**A beginner's guide to choosing among crystals of space group Cm by effective hole mass**

We want to find, among 8 crystals of space group Cm, a crystal with an effective hole mass of 0.28 mₑ, allowing 0.01 mₑ either way. The effective hole mass is calculated for one candidate after another with r2SCAN in GPAW. Before these calculations, the crystal structures had been relaxed with a different method, PBEsol.

The table below lists the band gap of each candidate, taken from earlier calculations.

| candidate | band gap (eV) |
|---|---|
| In4AsP3 | 0.80 |
| AlGaIn4P6 | 1.50 |
| NaLuC4 | 2.52 |
| Al2Ga4AsP5 | 1.78 |
| GaInP2 | 1.57 |
| Ga2InP3 | 1.51 |
| Al5GaAs4P2 | 1.79 |
| Al4As3P | 2.09 |

Earlier results for crystals of space group Cm show that those with a larger band gap mostly have a larger effective hole mass. We can use this to guide our choice.

We start with AlGaIn4P6. The calculation gives 0.22 mₑ. We are below the target, so we go to Ga2InP3, whose band gap of 1.51 eV is larger. This gives 0.29 mₑ. This lies within the tolerance, so the search ends with this crystal.